Which of 14 crystals that contain germanium has a longitudinal speed of sound of 4.72 km/s, within 0.20 km/s? We calculate the longitudinal speed of sound with PBE in the unnamed plane-wave code, one candidate at a time.

Here are the values of volume per atom for the candidates, known from earlier calculations.

| candidate | volume per atom (Å³) |
|---|---|
| SiGe (zinc blende) | 21.95 |
| Ge5C3 (P-43m) | 14.80 |
| GeSnPbC (Pmm2) | 24.42 |
| Si4Ge4SnC (Imm2) | 20.64 |
| Ge4TeSe3 (R3m) | 25.10 |
| BaSr2MgGe2O8 (P-3m1) | 14.37 |
| MgZnGe2O6 (R3) | 10.22 |
| SiGeN2O (P2_1) | 13.20 |
| Ge7Sn (P-43m) | 25.43 |
| SiGe (Imm2) | 21.97 |
| GeSe (rock salt) | 22.71 |
| HfGeN2 (R-3m) | 12.96 |
| Ge3Pb (P-4m2) | 28.48 |
| In4Si3GeO14 (R-3m) | 10.15 |

Among crystals that contain germanium, a larger volume per atom usually goes with a lower longitudinal speed of sound, according to earlier results. This helps us decide which candidate to try next.

1. Our first calculation is for Ge3Pb, with a result of 3.53 km/s.
2. The result is below the target. We therefore move to a smaller volume per atom and try GeSe (22.71 Å³), which gives 4.58 km/s.

This is the crystal that meets the target, found after two runs.